Target: minimum direct gap of Zn3Cd2Se2S3 (R3m) equal to 1.287 eV, tolerance 0.020 eV. Variable: strain along [0001] under uniaxial stress. Method: LDA. Program: SIESTA. Runs are available only at the following settings: -3, -1.5, 0, +1.5 and +3 %.

The initial calculation at -3 % yields 1.460 eV. The initial run, at the outermost available setting, gave a value that is too high. One side of the range is left. 0 % is tried next and yields 1.334 eV.

A straight line through the last two runs reaches the target at about +1.1 %. The nearest available setting is +1.5 %, which gives 1.245 eV. The search ends without a setting that satisfies the tolerance. Adjacent settings 0 % and +1.5 % bracket the target of 1.287 eV, but both miss it by more than the tolerance. +1.5 % comes closest, with 1.245 eV. By linear interpolation, the target would be reached at about +0.8 %.